For Al2Se2BrCl (Pmm2), the strain normal to the plane depends on the biaxial strain in the (001) plane. The aim is a strain normal to the plane of 1.97 %, within 0.20 %. We calculate it with PBE+D3(BJ) in VASP. The choice of setting is limited. A run can be made at -2.4, -1.2, +1.2 and +2.4 % only.

We begin at +2.4 %. The result is -1.36 %. So far the result is too low. It is known that a crystal that is stretched in a plane usually gets thinner across it. The search therefore moves to -1.2 %. The value there is 0.89 %. A straight line through the last two runs reaches the target at about -2.9 %. The nearest available setting is -2.4 %. It gives 2.00 %. The result is close enough to 1.97 %. The search is complete after three runs.

All runs are collected in the following table. They appear in the order of calculation.

<table>
<tr><th>strain (%)</th><th>normal strain (%)</th></tr>
<tr><td>2.4</td><td>-1.36</td></tr>
<tr><td>-1.2</td><td>0.89</td></tr>
<tr><td>-2.4</td><td>2.00</td></tr>
</table>